# Finding the biaxial strain in the (001) plane at which TiCd (P4/nmm) has the desired Fermi velocity

Calculations with vdW-DF-C09, run in SIESTA 5.4.2, are used to find the biaxial strain in the (001) plane that gives TiCd (P4/nmm) a Fermi velocity of 3.0 ×10⁵ m/s within 0.1 ×10⁵ m/s. Runs can be carried out at the following settings only: 0, +1, +2 and +3 %.

At 0 %, the first calculation yields 3.6 ×10⁵ m/s. Since the first run was made at an extreme setting and returned a value that was too high, the search can continue in one direction only. The next run used +1 % and gave 3.4 ×10⁵ m/s. A straight line through the last two runs reaches the target at about +3.0 %. The nearest setting available is +3 %, which gives 3.0 ×10⁵ m/s. This agrees with the target of 3.0 ×10⁵ m/s within the tolerance. The search stops.